I wanted to find the pressure at which AlGaAsP (Pmc2_1) has a density of 3.904 g/cm³, give or take 0.005 g/cm³, and used PBE+D3 in GPAW to get there. Runs are only possible at 0, 0.5, 1, 1.5 and 2 GPa, so I'll stick to those.

First I tried 1.5 GPa. That gives 3.895 g/cm³. The result so far is too low, and pressure raises the density. That points to 2 GPa, and the run there gave 3.918 g/cm³. Neither 1.5 GPa nor 2 GPa is within the tolerance, although 3.904 g/cm³ lies between their results and there is no setting in between. 1.5 GPa is the closest, giving 3.895 g/cm³. Linear interpolation gives about 1.70 GPa for the target.